We are looking for a crystal among 13 films with (100) faces with an ionisation energy of 6.7 eV, give or take 0.1 eV. Each candidate is calculated in turn with PBEsol in the unnamed code.

Here is the band gap of each candidate, taken from earlier calculations.

| candidate | crystal structure | film | band gap (eV) |
|---|---|---|---|
| Na3VO4(100) | I-42m | 10.0 Å | 2.801 |
| NbGaO4(100) | I-4m2 | 5.7 Å | 1.959 |
| GaInS2(100) | Pmn2_1 | 5.7 Å | 0.803 |
| La2SbTe3(100) | P4/nmm | 8.8 Å | 0.278 |
| YTaO4(100) | P2_1 | 5.1 Å | 2.970 |
| Ag2S(100) | P4_32_12 | 4.5 Å | 0.493 |
| LiInO2(100) | I4_1/amd | 10.8 Å | 1.887 |
| Ag2SnSeS2(100) | Cmc2_1 | 18.3 Å | 0.523 |
| Bi2SeO2(100) | I4/mmm | 7.7 Å | 1.423 |
| ScTaO4(100) | Cmmm | 10.0 Å | 0.277 |
| Mg4ZnO5(100) | C2/m | 12.9 Å | 0.247 |
| Rb2SiI5Br(100) | I4mm | 3.9 Å | 1.046 |
| Mg2ZnCdSe4(100) | I-42m | 11.8 Å | 0.664 |

The choice is guided by a trend seen in earlier results for films with (100) faces: the ones with a larger band gap mostly have a higher ionisation energy.

Starting with Na3VO4(100), we get 5.3 eV.

That is too low. The next candidate, YTaO4(100), has a larger band gap (2.970 eV) and gives 6.7 eV.

The result falls inside the tolerance, so this crystal is the one we were after.